### The strain along [11-20] under uniaxial stress that gives Al2O3 (R-3c) a chosen effective hole mass

The question here is at which strain along [11-20] under uniaxial stress the effective hole mass of Al2O3 (R-3c) reaches 0.984 mₑ, within 0.007 mₑ. It is answered with HSE06 calculations in VASP. Calculations for this entry are available only at -0.8, 0, +0.8 and +1.6 %.

At -0.8 %, the starting point, the calculation yields 1.172 mₑ. Too high at the extreme setting, so the next run moves inward. At +0.8 % the result is 0.997 mₑ. The direction is right but the distance too short. At +1.6 %, further along, the value comes out at 0.980 mₑ. The value is close enough to the target of 0.984 mₑ, which ends the search after three runs.